### Tuning the net spin moment per atom of MnCoP (Pnma) through the share of Mn replaced by Fe

For MnCoP (Pnma), we look for the share of Mn replaced by Fe that brings the net spin moment per atom to 0.732 μB, allowing a deviation of 0.020 μB, and we do so by running PBE calculations in GPAW 26.7.0. The geometries entering these calculations come from a prior relaxation with PBEsol. In answering this, we are restricted to the settings at which a run can be made, namely 0, 50, 75 and 100 %.

We begin at 50 %, where the calculation yields 0.808 μB.

Since the result is too high and one point does not reveal the direction, we try 75 % next and obtain 0.719 μB.

This meets the target of 0.732 μB within the tolerance, which brings the search to an end.